Finding the right share of Hf replaced by Al for a chosen basal-plane product of resistivity and mean free path in HfRu (CsCl type)

At which share of Hf replaced by Al does the basal-plane product of resistivity and mean free path of HfRu (CsCl type) reach 10.64 ×10⁻¹⁶ Ω m², give or take 0.70 ×10⁻¹⁶ Ω m²? Calculations with PBEsol in VASP can answer that. Results can be obtained for 0, 33.3, 66.7 and 100 % and nothing in between.

We start at 33.3 % and get 18.71 ×10⁻¹⁶ Ω m². It is too high so far, but one run alone cannot tell us which way to move. A second run at 0 % gives 19.64 ×10⁻¹⁶ Ω m². The last step made things worse, so the search turns back to 100 % on the other side. There the result is 5.56 ×10⁻¹⁶ Ω m². A straight line through the last two runs reaches the target at about 64 %. The nearest available setting is 66.7 %, which gives 11.06 ×10⁻¹⁶ Ω m². That is close enough, and the search ends.

For reference, here are all the runs, in the order they were carried out.

```
share replaced (%),basal-plane product of resistivity and mean free path (×10⁻¹⁶ Ω m²)
33.3,18.71
0,19.64
100,5.56
66.7,11.06
```